For ZnTe (zinc blende), we vary the shear strain between [001] and [110] and calculate the minimum direct gap with mBJ in VASP until it meets 2.35 eV, within 0.01 eV. All calculations use structures relaxed beforehand with r2SCAN. The search is limited to the settings 0, +1.5, +3 and +4.5 %.

We start at 0 % and obtain 2.46 eV. An extreme setting gives the first value, and that value is too high. The search therefore continues on the one remaining side with +1.5 %, which returns 2.41 eV. From a linear estimate on the last two points, the target lies at about +3.3 %. The run at the nearest setting, +3 %, gives 2.35 eV. The target of 2.35 eV is met within the tolerance, so no further run is needed.